Question: at which biaxial strain in the (0001) plane does the band gap of MgZn3Se4 (P3m1) reach 2.200 eV, within 0.020 eV? We answer this with HSE06 calculations in VASP 6.6.1. Structure relaxation was done separately, with PBE. Only the settings 0, +1.5, +3 and +4.5 % are available for runs.

At +4.5 %, the first calculation gives 2.034 eV. The opening run used one end of the settings. Its value is below what we want. Only the settings on one side can help now. With +3 %, the result is 2.191 eV. This value is close enough to the target of 2.200 eV. The search took two runs.